**Dependence of the mean nearest-neighbour distance of SiGe4Sn3 (P3m1) on strain along [0001] under uniaxial stress, with a search for a set value**

Calculations with PET-MAD-S 1.6 in UPET 0.3.1 serve to establish the strain along [0001] under uniaxial stress at which SiGe4Sn3 (P3m1) attains a mean nearest-neighbour distance of 2.581 Å, within 0.001 Å. The available runs are restricted to the settings 0, +1, +2 and +3 %.

A first calculation at 0 % gives 2.559 Å.

The last value was too low. Because stretching a crystal usually moves its atoms apart, the search continued at +2 %, where the value is 2.573 Å.

A linear estimate from the last two runs places the target near +3.1 %. The closest setting available, +3 %, yields 2.581 Å.

This meets the target within the tolerance, and the search is concluded.